In this example we wanted to know at which share of Te replaced by Se the volume per atom of NaSc2AgTe4 (P4/mmm) reached 21.5 Å³, within 0.3 Å³. We answered this with r2SCAN calculations in the unnamed code. We could only run calculations at 0, 25, 50, 75 and 100 %, so we limited the search to these settings.

Our first run was at 25 %. It gave 25.4 Å³. Too high. One run did not tell us the direction, so we made a second one at 75 % and got 22.7 Å³. A linear estimate from the last two runs put the target near 97 %. We used 100 %, the closest setting we could take, and obtained 21.4 Å³. That was close enough, and the search ended here.